Target: a maximum zone-centre phonon frequency without LO shift of 223.09 cm⁻¹, within 30.00 cm⁻¹, among 10 crystals of space group P4/nmm. Candidates are run one by one with PBE in Quantum ESPRESSO 7.5.

The mean atomic mass of each candidate is already known:

| candidate | mean atomic mass (u) |
|---|---|
| LaCuSO | 62.6 |
| PbIBr | 138.0 |
| LaClO | 63.5 |
| BaHCl | 57.9 |
| MnGeSn | 82.1 |
| NaMgAs | 40.7 |
| BaBrF | 78.7 |
| CaHCl | 25.5 |
| SrHCl | 41.4 |
| LaCuSeO | 74.4 |

Guide for crystals of space group P4/nmm, from earlier results: a higher mean atomic mass mostly comes with a lower maximum zone-centre phonon frequency without LO shift.

SrHCl is run first and yields 928.32 cm⁻¹.

That is too high, so a crystal with a higher mean atomic mass is next: MnGeSn, at 82.1 u. It gives 203.92 cm⁻¹.

This is the crystal the search was for, and no further candidate is checked.